## Biaxial strain in the (010) plane as a control on the strain normal to the plane of V3B4 (Immm)

This search looks for the biaxial strain in the (010) plane that brings the strain normal to the plane of V3B4 (Immm) to -1.12 % within 0.10 %. All runs use PBEsol in VASP. Runs are possible at -2, -1, +1 and +2 % only, so the answer has to be one of these settings.

Starting at -1 %, the calculation gives 0.59 %.

It is known that a crystal that is stretched in a plane usually gets thinner across it. With the current value too high, this points to +2 %, and the result there is -1.10 %. Here the target of -1.12 % is met within the tolerance, after two runs in total.